Which of 11 crystals of space group C2/m reaches an effective electron mass of 0.191 mₑ, within 0.030 mₑ, is settled by calculation. With rev-vdW-DF2 in VASP 6.6.1, the candidates are treated one at a time. Previous calculations provide the band gap for all candidates. They are shown in the table that follows.

| candidate | band gap (eV) |
|---|---|
| GaB2N3 | 2.2 |
| Bi6Te7Se2 | 0.3 |
| B2PN | 0.4 |
| Zn3Bi2S2Cl8 | 2.6 |
| Cd3Bi2S2Cl8 | 2.6 |
| Hg3Bi2S2Cl8 | 2.8 |
| Bi2S3 | 0.5 |
| Sb2S3 | 0.8 |
| ZrMo2O8 | 2.9 |
| SiGe3O8 | 2.1 |
| AlTlBr4 | 2.5 |

Within crystals of space group C2/m, earlier results show a larger band gap mostly paired with a larger effective electron mass, and this is what guides the choice here. We begin with Cd3Bi2S2Cl8 and obtain 0.765 mₑ. Since the value is too high, the next candidate is Sb2S3, with a smaller band gap of 0.8 eV. Its result is 0.239 mₑ. The two latest results, taken on a straight line, point to a band gap of roughly 0.6 eV. We choose Bi2S3, whose band gap of 0.5 eV is the nearest remaining, and obtain 0.206 mₑ. This crystal is therefore the one we were looking for.